Which of the crystals that contain sulfur has the wanted minimum direct gap

The question was which of these 8 crystals that contain sulfur has a minimum direct gap of 0.501 eV, give or take 0.040 eV. I ran the candidates one by one with PBEsol in VASP 6.6.1.

From earlier calculations, the candidates have the following formation energies.

| candidate | structure | formation energy (eV/atom) |
|---|---|---|
| MgAg2SiS4 | I-4 | -0.667 |
| Cs2S3 | Cmc2_1 | -0.875 |
| Cd5SnSe4S2 | P3m1 | -0.491 |
| ZnCd6Te6S | Cm | -0.402 |
| TiSnPb2S6 | Amm2 | -0.570 |
| HfZnCu2S4 | I-4 | -0.802 |
| ZnCdHg2S4 | Amm2 | -0.424 |
| CdSnS2 | R-3m | -0.484 |

Earlier results for crystals that contain sulfur show that those with a higher formation energy mostly have a smaller minimum direct gap. I used that to pick the next candidate.

I started with Cd5SnSe4S2, which gave 0.659 eV. That is too high, so I picked a crystal with a higher formation energy: ZnCdHg2S4, at -0.424 eV/atom. It gave 0.275 eV. From the last two results, a linear estimate suggests a formation energy of about -0.463 eV/atom. So I ran CdSnS2, whose formation energy of -0.484 eV/atom is closest. That gave 0.624 eV. I stopped the search after three runs. We were aiming at 0.501 eV, and the crystal did not turn up. From the results and the search rule, its formation energy should be between -0.484 eV/atom and -0.424 eV/atom. There is no untried candidate in that range. The nearest result was for CdSnS2, at 0.624 eV.